**Screening crystals of space group P4/nmm by static permittivity**

We search 9 crystals of space group P4/nmm for one with a static permittivity of 12.9 within 1.0, calculating the static permittivity with PBE+D3(BJ) in VASP 6.6.1 for one candidate at a time.

The table below lists the minimum direct gap of each candidate from earlier calculations.

| candidate | minimum direct gap (eV) |
|---|---|
| SrHI | 3.154 |
| LiHO | 4.373 |
| BiIO | 1.857 |
| SrHBr | 3.689 |
| LaIO | 3.196 |
| BiBrO | 2.369 |
| LuIO | 3.483 |
| YIO | 3.637 |
| SrHCl | 4.027 |

The choice follows a trend from earlier results for crystals of space group P4/nmm: those with a larger minimum direct gap mostly show a lower static permittivity.

1. A first calculation for LiHO gives 7.1.
2. The value falls short of the target, and we choose SrHCl, whose minimum direct gap is smaller at 4.027 eV. It gives 8.8.
3. The straight line through the last two results meets the target at a minimum direct gap of about 3.193 eV, so LaIO, with 3.196 eV, comes next. It gives 13.1.

The result identifies this crystal as the one sought.